This search concerns Zr3GeO8 (I-42m). We want its volume per atom to come to 11.158 Å³, within 0.004 Å³, by choosing the strain along [100] under uniaxial stress. Each setting is calculated with PBE in GPAW. Only a fixed set of settings is available. These are -1, -0.5, 0, +0.5 and +1 %.

The first setting tried is 0 %. It yields 11.169 Å³. Our value is too high. It is known that stretching a crystal usually gives it more volume. This points to −1 % as the next setting. With −1 %, the value is 11.132 Å³. The last two runs give a linear estimate of about −0.30 %. The nearest available setting is −0.5 %. There we get 11.150 Å³. The target, 11.158 Å³, falls between the results for −0.5 % and 0 %. No setting lies between these two. Neither result is close enough. The best available is −0.5 %, which gives 11.150 Å³. Linear interpolation puts the target at about −0.29 %.